The density of MgZnO2 (R3m) as a function of biaxial strain in the (0001) plane

We seek the biaxial strain in the (0001) plane for which the calculated density of MgZnO2 (R3m) equals 4.013 g/cm³ within 0.008 g/cm³. All runs use PBE in VASP. The setting can take only the values 0, +1, +2 and +3 %, and each run uses one of these.

The first run, at 0 %, gives 4.114 g/cm³. The value so far is too high. Since stretching a crystal usually lowers its density, the next setting is +1 %, which gives 4.060 g/cm³. A straight line through the last two runs reaches the target at about +1.9 %. The nearest available setting is +2 %, which gives 4.008 g/cm³. This agrees with the target of 4.013 g/cm³ to within the tolerance, which ends the search after three runs.